Selecting from crystals that contain sodium a crystal with a wanted band gap

Find, among 10 crystals that contain sodium, one with a band gap of 3.2 eV within 0.2 eV. Each candidate is calculated in turn with HSE06@PBE in GPAW. Before these calculations, the crystal structures were relaxed with r2SCAN.

The candidates, with their known mean atomic mass:

| candidate | structure | mean atomic mass (u) |
|---|---|---|
| Na3SbO4 | I-43m | 32 |
| Na3LiZn2S4 | Imm2 | 33 |
| Na3NbS4 | I-43m | 36 |
| Na5LiC6 | Imm2 | 16 |
| Na3SbSe4 | I-43m | 63 |
| NaSbF6 | Fm-3m | 32 |
| NaMgF3 | cubic perovskite | 21 |
| Na3SbS4 | I-43m | 40 |
| Cs3NaH4 | Pmmm | 53 |
| NaCaBr3 | cubic perovskite | 61 |

Guide: in earlier results for crystals that contain sodium, the band gap is mostly smaller where the mean atomic mass is higher.

1. Candidate 1 is Na5LiC6, which gives 4.7 eV.
2. Since the value is too high, NaSbF6 follows, its mean atomic mass being higher at 32 u. It yields 7.7 eV.
3. The value for NaSbF6 is further off than before, against the rule of thumb. Mean atomic mass is not all that matters, and the search continues. To bring the value down, we choose a higher mean atomic mass. Na3SbSe4 has 63 u and gives 2.0 eV.
4. Linear estimate from the last two results: a mean atomic mass of about 56 u. The closest remaining candidate is Cs3NaH4, at 53 u. It gives 2.6 eV.
5. By a straight line through the last two points, the target needs a mean atomic mass near 43 u. Na3SbS4, with 40 u, is closest among the rest and yields 3.1 eV.

The search ends here: this crystal is the one sought, after five runs.